The target is a defect formation energy of 2.4 eV, within 0.3 eV. The candidates are 13 gallium vacancies in crystals that contain gallium. Each is calculated in turn with PBEsol in Quantum ESPRESSO 7.5. Earlier calculations give the outward shift of the neighbours of each candidate. The table lists these values.

| candidate | crystal structure | defect | mean outward shift of neighbours (Å) |
|---|---|---|---|
| GaAu5 | R32 | Ga vacancy, cell of 23 atoms | -0.026 |
| GaCuO2 | P6_3/mmc | Ga vacancy, cell of 31 atoms | 0.119 |
| Al3GaO6 | R3 | Ga vacancy, cell of 39 atoms | 0.128 |
| AlGa4InN6 | P3m1 | Ga vacancy (site 4 of 4), cell of 35 atoms | 0.211 |
| AlGaPN | P3m1 | Ga vacancy, cell of 35 atoms | 0.258 |
| GaAlP2 | R3m | Ga vacancy, +4.5% biaxial strain in the (0001) plane, cell of 27 atoms | 0.100 |
| Ga2O3 | R-3c | Ga vacancy, cell of 39 atoms | 0.157 |
| Ga3InN4 | P3m1 | Ga vacancy (site 2 of 3), cell of 31 atoms | 0.164 |
| GaIn2As3 | I-4m2 | Ga vacancy, cell of 29 atoms | -0.262 |
| GaAgO2 | R-3m | Ga vacancy, cell of 27 atoms | 0.192 |
| AlGa2InO6 | R3 | Ga vacancy (site 1 of 2), cell of 39 atoms | 0.171 |
| TiGa | P4/mmm | Ga vacancy, cell of 31 atoms | -0.020 |
| Ga5SbAs4 | R3m | Ga vacancy (site 3 of 5), cell of 29 atoms | -0.379 |

The choice rests on earlier results for gallium vacancies in crystals that contain gallium. There, a larger outward shift of the neighbours mostly comes with a higher defect formation energy.

The Ga vacancy in AlGa4InN6 is calculated first. Its defect formation energy is 7.6 eV. This is too high. So a crystal with a smaller outward shift of the neighbours comes next. That is the Ga vacancy in GaAu5, with an outward shift of the neighbours of -0.026 Å. It gives 1.1 eV. The linear estimate from the last two results is an outward shift of the neighbours of about 0.021 Å. The closest remaining candidate is the Ga vacancy in TiGa, with -0.020 Å. Its result is 2.6 eV. This crystal meets the target of 2.4 eV. The search stops here.